We now ask which of 14 crystals that contain magnesium has a shear modulus of 59 GPa, within 3 GPa. The shear modulus is calculated with SevenNet-0+D3(BJ) in SevenNet 0.13.0, one candidate at a time.

From earlier calculations, the formation energy of each candidate is already known. The values are listed below.

```json
[
  {"candidate": "MgZr2O5", "structure": "Cmcm", "formation energy (eV/atom)": -3.220},
  {"candidate": "NaMgHI2", "structure": "P2/m", "formation energy (eV/atom)": -1.011},
  {"candidate": "MgGeBr6", "structure": "R3", "formation energy (eV/atom)": -1.144},
  {"candidate": "MgZnCd2O4", "structure": "P3m1", "formation energy (eV/atom)": -1.531},
  {"candidate": "MgBr2", "structure": "CdI2 type", "formation energy (eV/atom)": -1.757},
  {"candidate": "Mg2TiSiO6", "structure": "R3", "formation energy (eV/atom)": -2.921},
  {"candidate": "Mg2SiSnO6", "structure": "R3", "formation energy (eV/atom)": -2.498},
  {"candidate": "MgHf2ZnO6", "structure": "R3", "formation energy (eV/atom)": -2.989},
  {"candidate": "Mg2CdSnO4", "structure": "Pm", "formation energy (eV/atom)": -1.860},
  {"candidate": "Mg2Zn2CdO5", "structure": "R3m", "formation energy (eV/atom)": -1.864},
  {"candidate": "MgNb2O6", "structure": "P2_1/c", "formation energy (eV/atom)": -2.663},
  {"candidate": "Mg4TeSe3", "structure": "P3m1", "formation energy (eV/atom)": -1.116},
  {"candidate": "MgCd2HgTe4", "structure": "Pm", "formation energy (eV/atom)": -0.406},
  {"candidate": "MgCdH4O4", "structure": "C2/m", "formation energy (eV/atom)": -1.467}
]
```

For crystals that contain magnesium, earlier results suggest a simple trend: the formation energy and the shear modulus tend to move in opposite directions, so a higher formation energy mostly means a lower shear modulus. We let this trend guide the search.

We start the search with MgCd2HgTe4 and obtain 8 GPa. Since the value is too low, the next candidate should have a lower formation energy. We take Mg2Zn2CdO5, with -1.864 eV/atom, which gives 32 GPa. The result is below the target. We therefore choose a candidate with a lower formation energy, namely MgNb2O6 at -2.663 eV/atom, and obtain 58 GPa. This is close enough to the target, so we have found the crystal in question.